Task: find which of 11 crystals that contain tin has a band gap of 0.75 eV, within 0.08 eV. The band gap is calculated for one candidate at a time with PBE in VASP. From earlier calculations, the candidates have the following values of mean nearest-neighbour distance:

```
candidate    structure  mean nearest-neighbour distance (Å)
Au2Sn         P6_3/mmc                               2.8790
HfSiGeSnO8         P-1                               1.8814
Sr2HfSnO6         I4/m                               2.1883
Si4Ge5Sn         I-4m2                               2.4570
SiGeSnPbO8          P2                               1.9059
BaSrSnPbO6        P3m1                               2.2126
In5Sn              R32                               3.3730
Hg4SnTeSe4         R3m                               2.8887
SnP              P-3m1                               2.4427
MgCd2SnSe4        Pmm2                               2.6564
Rb2Sn2I3Cl3       Pmmm                               3.1285
```

In earlier results on crystals that contain tin, mean nearest-neighbour distances and band gaps mostly move in opposite directions, a larger mean nearest-neighbour distance going with a smaller band gap. The search relies on this. The first candidate is Hg4SnTeSe4, with a band gap of 0.00 eV. Next, with a smaller mean nearest-neighbour distance: MgCd2SnSe4 (2.6564 Å), giving 0.87 eV. This is too high, so the next candidate has a larger mean nearest-neighbour distance: Au2Sn, with 2.8790 Å. It gives 0.00 eV. After three runs, the search stops with no crystal found. The results and the guiding rule place the required mean nearest-neighbour distance between 2.6564 Å and 2.8790 Å. None of the remaining candidates lies there, and the nearest value obtained is 0.87 eV, for MgCd2SnSe4.